## Volume per atom of crystals that contain titanium: search for a target value

To identify a crystal with a volume per atom of 10.3 Å³ (tolerance 0.2 Å³) among 13 crystals that contain titanium, candidates were calculated sequentially with MACE-MPA-0 in MACE 0.3.16. Candidates and their known mean atomic masses:

| candidate | structure | mean atomic mass (u) |
|---|---|---|
| TiInN2 | C2/m | 47.68 |
| TiC | rock salt | 29.94 |
| TiSnPbC | Pmm2 | 96.45 |
| TiTaAlC | P-6m2 | 66.95 |
| TiNi2O4 | spinel | 32.75 |
| TiMo3C3N | P3m1 | 48.22 |
| TiMoSi4 | P2/c | 42.69 |
| HfTi4V2N7 | R3m | 40.71 |
| MgTiAl2O6 | P4/mmm | 22.21 |
| Ti3TaNbRu5 | Pm | 92.28 |
| Sr2TiNbO6 | Fm-3m | 41.20 |
| TiIr2RuO8 | Pmmm | 55.11 |
| TiCrC | P3m1 | 37.29 |

The selection uses a trend from earlier results for crystals that contain titanium: where the mean atomic mass is higher, the volume per atom is mostly larger. For TiNi2O4, the first candidate, the calculated volume per atom is 10.7 Å³. Since the value is above the target, TiC is chosen next for its lower mean atomic mass of 29.94 u. It yields 10.2 Å³. This meets the target of 10.3 Å³, so the search ends with this crystal after two runs.